## Uniaxial strain along z required for a target shortest interatomic distance in CdTe (zinc blende)

To find the uniaxial strain along z giving CdTe (zinc blende) a shortest interatomic distance of 2.790 Å (tolerance 0.002 Å), a series of LDA calculations was run in the unnamed plane-wave code. Only the settings -3, -2.5, -2, -1.5, -1, -0.5, 0, +0.5, +1, +1.5, +2, +2.5 and +3 % can be run.

At 0 %, the calculated value is 2.775 Å. Stretching a crystal usually moves its atoms apart, and the value so far is too low. The next run accordingly uses +1 % and yields 2.784 Å.

A linear estimate from the last two points puts the target near +1.67 %. The run at +1.5 %, the closest available setting, gives 2.789 Å. This meets the target of 2.790 Å within the tolerance, and the search stops here.